**Finding the strain along [0001] under uniaxial stress that gives SrIn2P2 (P6_3/mmc) a wanted band gap**

The task in this entry is to find the strain along [0001] under uniaxial stress at which the band gap of SrIn2P2 (P6_3/mmc) comes to 1.088 eV, with a tolerance of 0.020 eV. I use HSE06@PBE in GPAW. Before these calculations I relaxed the crystal structures with a different method, PBEsol. I can only run calculations at the following settings: -3, -1.5, 0, +1.5 and +3 %.

Beginning with 0 %, I get 1.010 eV.

The value is below the target. A single run does not tell me the direction, so I try -1.5 % next and get 0.905 eV.

On a straight line through the last two runs the target lies at about +1.1 %, so I go to +1.5 %, the nearest setting on offer. It gives 1.092 eV.

With this value inside the tolerance, the search is complete after three runs.